ZnSnBr6 (single layer): ionisation energy against share of Br replaced by I

Search over share of Br replaced by I for ZnSnBr6 (single layer). Goal: ionisation energy = 7.23 eV within 0.10 eV. Runs: rSCAN, VASP 6.6.1. Crystal structures were relaxed with PBEsol before these calculations. Runs are available only at 0, 33.3, 66.7 and 100 %.

Start at 33.3 %. Result: 6.94 eV. Too low. One run does not show the direction, so a second run at 100 %: 6.44 eV. Wrong way. Try 0 %: 7.48 eV. Between 0 % and 33.3 %, which are neighbours among the available settings, the result passes 7.23 eV, but neither run is within tolerance. Best available: 0 %, 7.48 eV. Estimated crossing by linear interpolation: about 15 %.